Calculations with PBE in SIESTA 5.4.2 are used to find, among 11 crystals that contain titanium, one whose maximum atomic spin moment equals 0.83 μB within 0.08 μB. One candidate is calculated at a time. Each candidate's density of states near the Fermi level has already been calculated. The values are given in the table below.

```
candidate,DOS within 0.2 eV of the Fermi level (states/eV per atom)
TiFe2BiO6 (R3),0.79
Ti3Ag (Cu3Au type),1.85
TiNbCrN3 (Imm2),0.51
TiTaAg2 (P4/mmm),0.92
TiAl2Co (R-3m),1.14
TiNbAl3Co (Amm2),0.74
Cs2TiAsP (Immm),0.39
MgTi (P4/mmm),1.01
TiNbCo4 (F-43m),1.44
TiCrO3 (R-3),0.43
TiAl2Co (P3m1),0.76
```

Earlier results for crystals that contain titanium show that those with a higher density of states near the Fermi level mostly have a smaller maximum atomic spin moment. This guides the choice of the next candidate.

For TiNbCo4, the first crystal calculated, the maximum atomic spin moment is 0.43 μB. This result is too low. A crystal with a lower density of states near the Fermi level is therefore next. This is TiAl2Co (R-3m), with a density of states near the Fermi level of 1.14 states/eV per atom. It gives 0.81 μB. With this result the target of 0.83 μB is met within the tolerance, and this crystal is therefore the answer.